Here we search among 9 crystals of three elements for one with a maximum zone-centre phonon frequency without LO shift of 1513 cm⁻¹, within 30 cm⁻¹. Each candidate is calculated in turn with r2SCAN in VASP. For each candidate, the mean nearest-neighbour distance is available from previous calculations and is listed below.

```
candidate,mean nearest-neighbour distance (Å)
Y2Al3N5 (I4/mmm),1.9818
ZrTiN2 (P4/mmm),2.2142
PtIrSi (half-Heusler),2.4436
CaMgSi (Pnma),2.8497
Nb2PbC (P6_3/mmc),2.4189
CsNO (Amm2),1.8980
CaBrCl (Cmmm),2.7941
Ca2AuAs (Heusler),3.1306
Cu4ICl3 (P-43m),2.3708
```

Among crystals of three elements, a larger mean nearest-neighbour distance has mostly gone together with a lower maximum zone-centre phonon frequency without LO shift in earlier results. This helps us decide which candidate to try. We start with CaMgSi, which gives 301 cm⁻¹. To bring the result up, we choose Y2Al3N5, whose mean nearest-neighbour distance is smaller at 1.9818 Å. The calculation gives 887 cm⁻¹. The result is below the target, so we pick a crystal with a smaller mean nearest-neighbour distance. CsNO, at 1.8980 Å, gives 1496 cm⁻¹. This is the crystal we were looking for, and the search ends here.